Screening crystals of space group P4/mmm that contain copper for a specified degree of spin polarisation near the Fermi level

Among 12 crystals of space group P4/mmm that contain copper, a degree of spin polarisation near the Fermi level of 72 %, within 3 %, is sought. Each candidate is calculated in turn with PBEsol in Quantum ESPRESSO. The table gives the mean nearest-neighbour distance of every candidate from earlier calculations.

```
candidate  mean nearest-neighbour distance (Å)
MnCuTe2                                  2.747
La2VCuO6                                 2.041
In2CoCu                                  2.693
NiCu                                     2.464
CrCuTe2                                  2.754
AlNi6Cu                                  2.469
Sr2CrCuO4                                2.109
CoCu5                                    2.482
Mn6AlCuC2                                2.037
Co3Cu                                    2.438
Nb2CoCu                                  2.652
CoNi6Cu                                  2.442
```

Earlier results for crystals of space group P4/mmm that contain copper show that a larger mean nearest-neighbour distance mostly goes with a lower degree of spin polarisation near the Fermi level. This guides the choice of candidates.

1. CrCuTe2 is calculated first and gives 40 %.
2. The value lies below the target, so Co3Cu is chosen for its smaller mean nearest-neighbour distance, 2.438 Å. It yields 72 %.

The result is within the tolerance. This crystal is the one sought, found after two runs.